## Finding the biaxial strain in the (11-20) plane that gives ScAl2InN4 (P3m1) the density I want

The question is at which biaxial strain in the (11-20) plane the density of ScAl2InN4 (P3m1) reaches 4.518 g/cm³, within 0.007 g/cm³, and rSCAN calculations in VASP 6.6.1 are used to find it. Runs are only possible at -2.25, -1.5, -0.75 and 0 %, so the answer has to come from one of those settings.

At 0 %, the first result is 4.429 g/cm³. Because stretching a crystal usually lowers its density, a result that is too low points toward −0.75 %. Running that setting gives 4.469 g/cm³. A linear estimate from the last two results points to roughly −1.67 %. Running at −1.5 %, the nearest setting to that, gives 4.505 g/cm³. Continuing in the same direction to −2.25 %, since the previous step did not go far enough, gives 4.541 g/cm³. The target of 4.518 g/cm³ lies between the results for −2.25 % and −1.5 %, which are neighbouring settings, but neither result is within the tolerance. The closest is −1.5 % at 4.505 g/cm³, and a straight line between the two results would reach the target at about −1.77 %.

The table below lists every run from the steps above, in the order they were carried out.

```
strain (%),density (g/cm³)
0,4.429
-0.75,4.469
-1.5,4.505
-2.25,4.541
```